We look for the share of In replaced by Al that brings the Debye temperature of InAs (zinc blende) to 351.8 K (tolerance 10.0 K), calculating with PBEsol in Quantum ESPRESSO. Settings available for runs: 0, 25, 50, 75 and 100 %. Intermediate values are not covered.

Starting at 75 %, the result is 331.6 K.

The result lies below the target. To find the direction, a second run at 50 % follows, giving 293.9 K.

A linear estimate from the last two points puts the target near 88 %. We run at 100 %, the closest setting, and get 382.3 K.

Between 75 % and 100 % there is no further setting, and the target 351.8 K lies between their results. Neither is within the tolerance. The closest result is 331.6 K, from 75 %. Interpolating linearly, the target would be met at about 85 %.